The question is which of 12 crystals of four elements has a minimum direct gap of 1.25 eV, within 0.10 eV. I calculated the minimum direct gap with PBEsol in VASP 6.6.1, one candidate at a time.

Known mean atomic mass for all candidates:

| candidate | mean atomic mass (u) |
|---|---|
| LiLu4AlSe8 (F-43m) | 98 |
| BaSnP2O8 (P-3m1) | 37 |
| Ba3NbAlO7 (I4mm) | 54 |
| Cd5PbSe4S2 (Cm) | 96 |
| CaCdC2O6 (R-3) | 27 |
| Mg2GaIn3O8 (R-3m) | 42 |
| LaTaSn2O6 (Pmm2) | 65 |
| Ca3Nb2SnO9 (P-3m1) | 38 |
| Si2GeSnO8 (P2) | 31 |
| Sc2GeTe2Se2 (Imm2) | 82 |
| YBiH2O4 (Pm) | 45 |
| Ca8Sb4H2O (I4/mmm) | 55 |

The earlier results for crystals of four elements point to a trend: a higher mean atomic mass mostly goes along with a smaller minimum direct gap. That's what guides the choice here. First up: Ca3Nb2SnO9, with a minimum direct gap of 1.65 eV. That's too high, so next is a crystal with a higher mean atomic mass: YBiH2O4, at 45 u. It gives 3.12 eV. YBiH2O4 went in the opposite direction to what the mean atomic mass suggested, so the mean atomic mass is only a rough guide. Since the result is above the target, I picked a crystal with a higher mean atomic mass, Sc2GeTe2Se2 with 82 u, and got 0.24 eV. Going by a straight line through the last two results, the target sits at roughly 69 u in mean atomic mass. Next is LaTaSn2O6 (65 u), the closest match left, at 1.24 eV. This one meets the target of 1.25 eV, so the search ends here after four runs.